We look for a crystal with an effective electron mass of 0.387 mₑ, within 0.010 mₑ. There are 12 crystals of 5 elements to choose from. Each candidate is calculated on its own, with PBEsol in ABINIT.

For each candidate, the band gap is known from earlier work. Here are the values.

| candidate | band gap (eV) |
|---|---|
| BaNaZrNbO6 (F-43m) | 2.333 |
| BaSr3Mg2P3Cl3 (Cm) | 0.481 |
| YScAlInO6 (R3) | 3.400 |
| KPH2SeO3 (Cm) | 3.874 |
| MgZn2GaInO6 (Pm) | 0.956 |
| ZnCdSiGeO6 (R3) | 2.527 |
| GaInH6N2F6 (Cm) | 4.810 |
| BaSrHfTiO6 (Pmmm) | 2.411 |
| NaLiGeTeO6 (R3) | 3.005 |
| Al2GaBP2N2 (Pm) | 0.772 |
| AlGa2InAs2P2 (Pm) | 0.400 |
| ZrHfGeSnO8 (Pm) | 2.046 |

Among crystals of 5 elements, the effective electron mass is mostly larger where the band gap is larger. This is known from earlier results. We choose candidates with it in mind. The first candidate is NaLiGeTeO6. The calculation gives 0.495 mₑ. The value is above the target. So the next crystal should have a smaller band gap. BaNaZrNbO6 has 2.333 eV, and it gives 0.476 mₑ. This is too high. So we pick a crystal with a smaller band gap: ZrHfGeSnO8, with 2.046 eV. It gives 0.380 mₑ. So this crystal is the one we wanted. We stop.